Searching crystals of two elements for a given c-axis phonon-limited hole mobility at 300 K

We search 8 crystals of two elements for a c-axis phonon-limited hole mobility at 300 K of 290 cm²/(V s), allowing 10 cm²/(V s). The candidates are calculated one after another with r2SCAN+rVV10, using VASP. For the mobility, the bands were fitted to HSE06 in VASP, and the electron–phonon couplings come from a GGA in Quantum ESPRESSO. We begin from earlier calculations, which give the following band gap for the candidates.

| candidate | band gap (eV) |
|---|---|
| SiS2 (CdI2 type) | 1.703 |
| BN (P-6m2) | 4.889 |
| BN (R3m) | 4.613 |
| WTe2 (P6_3/mmc) | 0.989 |
| GeSe (P3m1) | 0.205 |
| WSe2 (P6_3/mmc) | 1.125 |
| GeS (P3m1) | 0.670 |
| HfS2 (CdI2 type) | 1.347 |

In crystals of two elements, as earlier results show, the c-axis phonon-limited hole mobility at 300 K is mostly lower where the band gap is larger. This points to which candidate to take.

For the first candidate, GeS, the calculation gives 100 cm²/(V s).

This is too low, so the next candidate should have a smaller band gap: GeSe, with 0.205 eV. It gives 290 cm²/(V s).

Its value matches the target of 290 cm²/(V s) within the tolerance, and the search stops after two runs.